Among 12 crystals that contain lithium, one is sought whose density equals 3.6 g/cm³ to within 0.1 g/cm³. Candidates are calculated in turn with revPBE, using SIESTA 5.4.2. Known in advance for all candidates is the mean atomic mass, as listed here:

| candidate | structure | mean atomic mass (u) |
|---|---|---|
| Li2AlAuN2 | Pmn2_1 | 44.31 |
| LiY3Zn2Pd2 | R-3m | 77.16 |
| LiAl | Fd-3m | 16.96 |
| Li3Cd | Fm-3m | 33.31 |
| LiAg3 | P6_3/mmc | 82.64 |
| Li2AlAgN2 | Pmn2_1 | 29.46 |
| Li3Au | Cu3Au type | 54.45 |
| LiAg | CsCl type | 57.41 |
| LiNbO3 | R-3 | 29.57 |
| Li2WGeO6 | P4/m | 36.63 |
| LiNbO3 | R-3c | 29.57 |
| Li2AlCuN2 | Pmn2_1 | 22.07 |

The choice follows a trend seen in earlier results for crystals that contain lithium, in which a higher mean atomic mass mostly goes with a higher density.

The search begins with Li3Au. Its density is calculated to be 5.6 g/cm³.

A lower mean atomic mass is called for, as the last value was too high. For Li2AlAgN2, with a mean atomic mass of 29.46 u, the calculation gives 4.4 g/cm³.

Since the value is too high, LiAl is calculated next, its mean atomic mass (16.96 u) being lower. The result is 1.7 g/cm³.

According to a linear estimate, a mean atomic mass of approximately 25.76 u should meet the target. The nearest of the remaining crystals is Li2AlCuN2, whose mean atomic mass is 22.07 u, and the calculation gives 3.7 g/cm³.

This crystal therefore meets the requirement, and the search ends.